VASP 6.6.1 calculations with SCAN guide the search. The target is a minimum direct gap of 1.466 eV for Si3Ge (R3m), within 0.040 eV. We vary the biaxial strain in the (0001) plane. Before these calculations we relax all structures with PBEsol. We restrict the search to the settings we can compute, which are -2.4, -1.2, 0, +1.2 and +2.4 %.

Run one uses +1.2 % and yields 1.164 eV. We fall short of the target. A second run at +2.4 % shows the direction. It gives 0.858 eV. The last two runs give a linear estimate of about 0.0 %. We choose 0 %, the closest setting, and find 1.451 eV. We are within the tolerance now, and the search stops after three runs.